# The mean nearest-neighbour distance of crystals of four elements: a search for a target value

The task is to find, among 8 crystals of four elements, a crystal with a mean nearest-neighbour distance of 2.938 Å, give or take 0.020 Å. Calculations with LDA, carried out in ABINIT 10.8.3, are made for one candidate after another. Each candidate's mean atomic mass, known beforehand, appears in the table that follows.

\begin{tabular}{lrr}
\hline
candidate & structure & mean atomic mass (u) \\
\hline
ScAl2In3N6 & P31m & 43.95 \\
InB2PN2 & P3m1 & 32.57 \\
SrHf2PbO6 & P4/mmm & 74.78 \\
BaTi2PbO6 & P4mm & 53.63 \\
AlB2PN2 & P3m1 & 17.93 \\
Sn3TeSeS & P3m1 & 99.13 \\
SrHf2PbO6 & Fm-3m & 74.78 \\
GaB2PN2 & P3m1 & 25.06 \\
\hline
\end{tabular}

Since earlier results for crystals of four elements show that a higher mean atomic mass mostly goes with a larger mean nearest-neighbour distance, the mean atomic mass of each candidate serves as a guide in choosing which one to try.

1. The search begins with BaTi2PbO6, which yields 2.064 Å.
2. That result is too low, so a crystal with a higher mean atomic mass comes next: SrHf2PbO6 (P4/mmm), whose mean atomic mass is 74.78 u. It gives 2.190 Å.
3. Because the last value is too low, the next candidate should have a higher mean atomic mass. Sn3TeSeS, at 99.13 u, is chosen and yields 2.929 Å.

With that, the search is over, since this crystal matches the target within the tolerance after three runs.